**KAlSiO4 (P6_3): finding the biaxial strain in the (0001) plane that gives a chosen density**

Which biaxial strain in the (0001) plane puts the density of KAlSiO4 (P6_3) at 2.42 g/cm³, within 0.01 g/cm³? Calculations with PET-OMat-S in UPET settle it. Runs are only available at -2, -1, 0, +1 and +2 %.

The first run, at 0 %, gives 2.51 g/cm³. So far the result is too high. Because stretching a crystal usually lowers its density, the setting moves to +1 %, which gives 2.46 g/cm³. The last two runs, joined by a straight line, put the target near +1.8 %. The closest available, +2 %, gives 2.42 g/cm³. That is close enough, so the search stops after three runs.